The task is to find the shear strain between [100] and [001] at which Al4SeC2S (I-4) has a minimum direct gap of 2.20 eV, to within 0.01 eV, using calculations with HSE06 in VASP. All calculations start from structures that were relaxed with r2SCAN in a previous step. The set of possible settings is fixed: runs can be made at 0, +1.8, +3.6 and +5.4 %, but not at any other value.

We begin with a run at 0 %, which gives 2.30 eV. Since the first run already sat at an end of the range and came out too high, the search can only move the other way. +3.6 % gives 2.21 eV. That is close enough to the target of 2.20 eV, and the search stops after two runs.